## Finding a crystal with a given minimum direct gap among crystals of three elements

The task is to find, among 12 crystals of three elements, a crystal whose minimum direct gap is 2.259 eV. A deviation of 0.100 eV is allowed. The calculations use r2SCAN in VASP 6.6.1, one crystal after another. The atomic positions and cells had already been relaxed with PBE.

For every candidate we already know the mean atomic mass. The table gives it.

| candidate | structure | mean atomic mass (u) |
|---|---|---|
| MgZn3O4 | R3m | 35.6 |
| YGaN2 | R-3m | 46.7 |
| Na2SO4 | Fddd | 20.3 |
| Pb3Te2Se | P-3m1 | 159.3 |
| Li2AgF3 | C2/m | 29.8 |
| KBiO2 | R-3m | 70.0 |
| Si2Ge3Sn | I-4m2 | 65.5 |
| ZrTiS4 | P-4m2 | 44.6 |
| Pb5SeS4 | R-3m | 124.3 |
| HfSn3O8 | Cmmm | 55.2 |
| ZnSiO3 | Ibam | 28.3 |
| SiGe6O8 | P6_3mc | 39.5 |

Earlier results for crystals of three elements show that those with a higher mean atomic mass mostly have a smaller minimum direct gap. We use this to choose the next candidate.

First we calculate ZnSiO3. This gives 4.042 eV. This is too high. So we pick a crystal with a higher mean atomic mass: Si2Ge3Sn, with 65.5 u. It gives 0.413 eV. The last two results define a straight line. On it, the target falls at a mean atomic mass of about 46.6 u. YGaN2 comes closest, with 46.7 u, and gives 2.190 eV. This matches the target of 2.259 eV, so this crystal is the answer.